The strain along [11-20] under uniaxial stress needed for a target minimum direct gap in SnSeS (P3m1)

Goal: find the strain along [11-20] under uniaxial stress that brings the minimum direct gap of SnSeS (P3m1) to 1.21 eV, give or take 0.02 eV. Method: PBE+D3, code: VASP 6.6.1. Calculations can be done at 0, +1.2, +2.4 and +3.6 %, and at no other setting.

A first calculation at 0 % yields 1.28 eV.

With the first run at an end of the range and its value too high, there is just one side left to search. Next in line is +2.4 %, giving 1.08 eV.

A straight line through the last two runs reaches the target at about +0.8 %. The nearest setting we can use is +1.2 %, and it gives 1.20 eV.

That is close enough to 1.21 eV to count, so the search ends after three runs.